## Picking one of the crystals that contain copper by its formation energy

We want to find, among 9 crystals that contain copper, one with a formation energy of -0.1407 eV/atom, give or take 0.0200 eV/atom. I calculate the formation energy with LDA in VASP 6.6.1 for one candidate after the other.

The table below lists the mean nearest-neighbour distance for each candidate, taken from earlier calculations.

```
candidate           mean nearest-neighbour distance (Å)
HfCuN2 (P3m1)                                      1.98
Cu2SeO (P3m1)                                      1.99
ZnCr4CuSe8 (F-43m)                                 2.39
InNiCu (P3m1)                                      2.54
Cu3Ge (P6_3/mmc)                                   2.54
Al6CuAg (P4/mmm)                                   2.73
CuSbS2 (P3m1)                                      2.32
CuAuSn2 (Imm2)                                     2.61
Cu2GeS3 (Cc)                                       2.22
```

The choice was guided by earlier results for crystals that contain copper, where those with a larger mean nearest-neighbour distance mostly had a higher formation energy.

The first calculation, for ZnCr4CuSe8, gave -0.3962 eV/atom. Since the result is below the target, I moved to a larger mean nearest-neighbour distance and took CuAuSn2 (2.61 Å), which gave -0.1406 eV/atom. That matches the target of -0.1407 eV/atom within the tolerance, so this is the crystal I was looking for. It took two runs to find it.